For 11 crystals that contain magnesium, the task is to find one whose longitudinal speed of sound equals 6.55 km/s within 0.20 km/s, by calculating the longitudinal speed of sound of single candidates in SevenNet with SevenNet-l3i5.

The table below lists the volume per atom of the candidates, as determined in earlier calculations.

```
candidate   structure  volume per atom (Å³)
Mg4Cd3O7         R-3m                 11.30
Mg2GeSnO6          R3                 10.74
MgGeN2           R-3m                  9.79
Mg5Zn2O7         R-3m                  9.80
MgZnHg2Se4         C2                 28.04
Mg2Bi          I4/mmm                 25.73
Mg2Ga3InO8       R-3m                 11.41
Mg4ZnCdO6          Cm                 12.98
LaLuMgGe2        Cmmm                 23.67
MgCdW2O8           P2                 12.37
MgAl4SnO8       F-43m                 10.89
```

Earlier results for crystals that contain magnesium show that those with a larger volume per atom mostly have a lower longitudinal speed of sound. This is used to guide the choice of candidates. A first calculation for Mg5Zn2O7 gave a longitudinal speed of sound of 7.62 km/s. Since the value was above the target, Mg4ZnCdO6 was tried next, with a larger volume per atom of 12.98 Å³. The result was 6.43 km/s. The value falls within the tolerance, so the search was stopped at this crystal.